At what biaxial strain in the (0001) plane does the band gap of Al5As3P2 (R3m) come to 1.78 eV (within 0.01 eV)? To find out, we ran r2SCAN calculations in VASP. The available settings are -1, -0.5, 0, +0.5 and +1 %, and no others can be run.

Starting at 0 %, we get 1.71 eV. That falls short of the target. To see which way to go we need a second run, at +1 %, and it gives 1.78 eV. That lands within the tolerance, so we are done after two runs.